The target is a formation energy of -0.429 eV/atom, with a tolerance of 0.080 eV/atom, and the candidates are 14 crystals that contain zirconium. Their formation energy is calculated individually with PBEsol in Quantum ESPRESSO 7.5.

The mean nearest-neighbour distance of each candidate is known from earlier calculations and is listed in the following table.

| candidate | structure | mean nearest-neighbour distance (Å) |
|---|---|---|
| Zr6CN5 | Cmmm | 2.27 |
| ZrTi2VGe4 | Pmmm | 2.60 |
| ZrHfTi2NbN5 | Imm2 | 2.17 |
| Zr2PC | R-3m | 2.42 |
| ZrIr2MoSi2 | Pmn2_1 | 2.48 |
| ZrGaAu | half-Heusler | 2.70 |
| PbZrO3 | Pbam | 2.15 |
| Zr2TaC3 | P-3m1 | 2.27 |
| Zr3TiNb2N6 | C2/m | 2.19 |
| ZrPtGe2 | Pmn2_1 | 2.59 |
| Ba2ZrTiTe6 | P-3m1 | 2.97 |
| ZrHf2C3 | P2/m | 2.31 |
| ZrHfMo2N4 | P2/m | 2.20 |
| Zr3TiO8 | P-43m | 2.00 |

In earlier results for crystals that contain zirconium, the mean nearest-neighbour distance and the formation energy mostly rise together, a larger mean nearest-neighbour distance corresponding to a higher formation energy. This trend directs the search. The first calculation, for ZrHf2C3, yields a formation energy of -0.989 eV/atom. The value lies below the target. Choosing a larger mean nearest-neighbour distance, the next candidate is ZrIr2MoSi2 at 2.48 Å, giving -0.874 eV/atom. The result falls short of the target. The next candidate is therefore ZrTi2VGe4, whose mean nearest-neighbour distance is larger at 2.60 Å. Its result is -0.453 eV/atom. This is the crystal that was looked for, and the search stops here.